**Tuning the mean nearest-neighbour distance of VSi (Amm2) through the thickness of a film with (010) faces**

Which thickness of a film with (010) faces brings the mean nearest-neighbour distance of VSi (Amm2) to 2.4760 Å, within 0.0010 Å? PBE calculations in Quantum ESPRESSO 7.5 give the answer. Settings are limited to 6, 7.5, 9 and 10.5 Å.

The first run, at 6 Å, gives 2.4598 Å. The opening run took the outermost setting and fell short of the target. This leaves a single direction open. Moving to 7.5 Å gives 2.4712 Å.

The last step moved toward the target but fell short, so the next run is at 9 Å, further on. It gives 2.4758 Å. With this result inside the tolerance, the search is complete.

In order of execution, the runs described above were:

| thickness (Å) | mean nearest-neighbour distance (Å) |
|---|---|
| 6 | 2.4598 |
| 7.5 | 2.4712 |
| 9 | 2.4758 |